We search for the biaxial strain in the (0001) plane at which the volume per atom of Al2PN (R3m) reaches 15.07 Å³ within 0.05 Å³, computing each run with PET-OMat-S+D3(BJ) in UPET. The setup permits runs at -2.4, -1.2, 0, +1.2 and +2.4 %. No intermediate or further settings enter the calculation.

We begin with a run at 0 %. It gives 14.78 Å³. The current value is too low. Since stretching a crystal usually gives it more volume, the search moves to +2.4 %, which gives 15.29 Å³. A straight line through the two latest runs points to about +1.4 %. The closest available setting, +1.2 %, returns 15.04 Å³. The result meets the target of 15.07 Å³ within the tolerance, so the search stops here.